We want the lattice parameter a of Li3BiS3 (R3c) to come to 9.8546 Å, within 0.0600 Å, by changing the pressure. Calculations with MACE-MPA-0 in MACE 0.3.16 show when it does. Keep in mind that runs can be done at 0, 5, 10, 15 and 20 GPa and nowhere in between.

Start with 0 GPa: the result is 11.0354 Å. The current value is too high. Since pressure usually shortens the lattice parameters, we choose 5 GPa, and the result is 10.5944 Å. From the last two runs, a linear estimate puts the target at about 13.4 GPa. At 15 GPa, the nearest available setting, the result is 10.0384 Å. A straight line through the last two runs reaches the target at about 18.3 GPa. The nearest available setting is 20 GPa, which gives 9.7377 Å. The target of 9.8546 Å lies between the results for 15 GPa and 20 GPa, yet both miss the tolerance. We therefore report 20 GPa, the closer one, with 9.7377 Å. Drawing a line between the two results, we would reach the target near 18.1 GPa.

The following table summarises each run in the order of calculation.

```
pressure (GPa),a (Å)
0,11.0354
5,10.5944
15,10.0384
20,9.7377
```